Here the biaxial strain in the (11-20) plane is varied until the volume per atom of Hf2VN3 (P-3m1) lies within 0.03 Å³ of 10.67 Å³. Every run uses r2SCAN and the program VASP. It should be borne in mind that the computations are limited to -2.4, -1.2, 0, +1.2 and +2.4 %.

Starting at +1.2 %, the result is 10.77 Å³. It is known that stretching a crystal usually gives it more volume. With the present result too high, that points us towards -1.2 %, and the calculation there gives 10.55 Å³. The straight line through the last pair of points crosses the target at about +0.1 %, so the next run is at 0 %, the nearest setting. It yields 10.65 Å³. This is within the tolerance, so the search stops here.